At which biaxial strain in the (110) plane does the minimum direct gap of ZnGeP2 (I-42d) come to 1.808 eV, give or take 0.020 eV? We answer this with HSEsol+SOC runs in the unnamed code. The available settings are limited to -1, -0.5, 0, +0.5 and +1 %, and the answer must be sought among these.

The first run, at 0 %, gives 1.909 eV. That is too high, and one run doesn't show which way to go, so we tried −1 % next. It gives 1.775 eV.

−1 % and 0 % enclose the target. Trying −0.5 %, which sits between them, gives 1.852 eV. The target of 1.808 eV falls between the results for −1 % and −0.5 %, two neighbouring settings, but neither is within the tolerance. The closest is −1 %, at 1.775 eV. A straight line between the two results reaches 1.808 eV at about −0.79 %.